# Finding the strain along [0001] under uniaxial stress that gives MgAl2GeC (P3m1) a chosen uniaxial stress

This section looks for the strain along [0001] under uniaxial stress that gives MgAl2GeC (P3m1) a uniaxial stress of −1.30 GPa, allowing a tolerance of 0.20 GPa. The calculations were carried out with LDA in CP2K. The calculations were limited to the settings -2.4, -1.2, +1.2 and +2.4 %. Any answer therefore refers to one of these values rather than to a point in between.

The first run, at +1.2 %, gives 1.08 GPa.

It is known that more stretching needs more tensile stress. As the result up to this point was too high, this pointed towards −1.2 %, which gave −1.21 GPa. The result is within the tolerance of the target, so the search finished after two runs.